**Matching a required ionisation energy within a set of films with (10-10) faces that contain nitrogen**

This search looked for a crystal among 11 films with (10-10) faces that contain nitrogen whose ionisation energy was 4.3 eV to within 0.1 eV. Each candidate was calculated separately with PBE in Quantum ESPRESSO 7.5. Values of mean nearest-neighbour distance for each candidate, taken from earlier calculations, were as follows.

| candidate | crystal structure | film | mean nearest-neighbour distance (Å) |
|---|---|---|---|
| GaN(10-10) | wurtzite | 5.6 Å | 1.8608 |
| BN(10-10) | wurtzite | 15.5 Å | 1.5298 |
| Sc2GaN3(10-10) | P-3m1 | 10.9 Å | 2.0637 |
| AlN(10-10) | wurtzite | 10.9 Å | 1.8500 |
| InN(10-10) | wurtzite | 9.3 Å | 2.1128 |
| Al3GaIn2N6(10-10) | P31m | 4.9 Å | 1.9006 |
| ScAl2N3(10-10) | P-3m1 | 9.1 Å | 1.9743 |
| Sc2AlN3(10-10) | P-3m1 | 13.4 Å | 2.0578 |
| ScInN2(10-10) | R-3m | 3.8 Å | 2.1330 |
| Sc2InN3(10-10) | P-3m1 | 8.5 Å | 2.0950 |
| YAl2N3(10-10) | P-3m1 | 13.4 Å | 1.9517 |

Candidates were picked using a trend seen in earlier results for films with (10-10) faces that contain nitrogen, where those with a larger mean nearest-neighbour distance mostly showed a lower ionisation energy.

The search began with BN(10-10), whose ionisation energy came out as 6.4 eV. The value was too high. The search moved to a larger mean nearest-neighbour distance with AlN(10-10) (1.8500 Å), which gave 5.6 eV. To bring the value down toward the target, Sc2GaN3(10-10) was taken next for its larger mean nearest-neighbour distance of 2.0637 Å. The result was 4.3 eV. This crystal met the tolerance, and the search ended with it. In total, three runs were made.